Among 13 films that contain phosphorus, the search looks for an electron affinity of 3.669 eV, allowing 0.080 eV. Each candidate is calculated separately with PBE0@PBE in GPAW. The crystal structures were relaxed beforehand with PBEsol.

Known values of the band gap, from previous calculations, for all candidates:

```json
[
  {"candidate": "Zn3SbP5(001)", "crystal structure": "–", "film": "14 Å, Sb at the surface", "band gap (eV)": 2.6},
  {"candidate": "Y3P3Se2O10(100)", "crystal structure": "–", "film": "10 Å, Se at the surface", "band gap (eV)": 3.7},
  {"candidate": "Cd2PI(11-20)", "crystal structure": "P3m1", "film": "10.9 Å", "band gap (eV)": 2.4},
  {"candidate": "AlTlAsP(11-20)", "crystal structure": "P3m1", "film": "4.1 Å", "band gap (eV)": 3.1},
  {"candidate": "Al6Sb3AsP2(010)", "crystal structure": "Cm", "film": "18.6 Å", "band gap (eV)": 1.6},
  {"candidate": "Al4AsP3(010)", "crystal structure": "Cm", "film": "7.8 Å", "band gap (eV)": 2.7},
  {"candidate": "Al2AsP(11-20)", "crystal structure": "R3m", "film": "11.8 Å", "band gap (eV)": 2.4},
  {"candidate": "Ga5SbAs2P2(010)", "crystal structure": "Cm", "film": "4.0 Å", "band gap (eV)": 2.9},
  {"candidate": "AlIn4As3P2(100)", "crystal structure": "C2", "film": "18.7 Å", "band gap (eV)": 2.1},
  {"candidate": "Ga2AsP(11-20)", "crystal structure": "R3m", "film": "7.8 Å", "band gap (eV)": 2.4},
  {"candidate": "NaPF6(001)", "crystal structure": "Fm-3m", "film": "7.8 Å", "band gap (eV)": 10.3},
  {"candidate": "AlIn2SbP2(100)", "crystal structure": "Imm2", "film": "10.5 Å", "band gap (eV)": 2.0},
  {"candidate": "AlInAsP(010)", "crystal structure": "Pm", "film": "18.4 Å", "band gap (eV)": 2.2}
]
```

For films that contain phosphorus, earlier results link a larger band gap to a smaller electron affinity in most cases. Candidates are chosen with this in mind.

The first candidate is Ga2AsP(11-20). Its electron affinity comes out as 3.493 eV. The result falls short of the target. Next comes AlIn2SbP2(100), whose band gap is smaller at 2.0 eV. Result: 3.673 eV. The crystal meets the criterion, so no further candidate is needed. Total: two runs.